One candidate at a time, the formation energy of 9 crystals of three elements is calculated with PBE+rVV10L in VASP 6.6.1 until one comes to −2.8850 eV/atom, within 0.1000 eV/atom.

The mean nearest-neighbour distance of each candidate is known from previous calculations:

| candidate | structure | mean nearest-neighbour distance (Å) |
|---|---|---|
| Fe6NiPt | P4/mmm | 2.498 |
| HfSnO4 | P-4m2 | 2.050 |
| TiNbC2 | P4/mmm | 2.207 |
| Mn2FeNi | P4/mmm | 2.463 |
| PtSnS4 | P3m1 | 2.492 |
| TaMoN2 | Pmm2 | 2.200 |
| VWSi | half-Heusler | 2.551 |
| TiSiO4 | F-43m | 1.661 |
| CoBiO3 | P4mm | 1.968 |

For crystals of three elements, previous results link a larger mean nearest-neighbour distance to a higher formation energy in most cases, which informs the next choice.

Run 1 is CoBiO3. Its formation energy is −1.0989 eV/atom. The value is above the target, so TiSiO4 comes next. Its mean nearest-neighbour distance, 1.661 Å, is smaller, and its result is −2.9163 eV/atom. It matches the target of −2.8850 eV/atom. Search complete after two runs.